Target: a lattice parameter a of 3.167 Å for NbMo3SeS7 (P3m1), within 0.003 Å. I vary the pressure and calculate with PBE+D3(BJ), using VASP. I have no settings other than 0, 2, 4 and 8 GPa to work with.

I start at 0 GPa. It gives 3.202 Å. Current result: too high. Because pressure usually shortens the lattice parameters, the next setting is 4 GPa. It gives 3.165 Å. That is within the tolerance, so I stop here.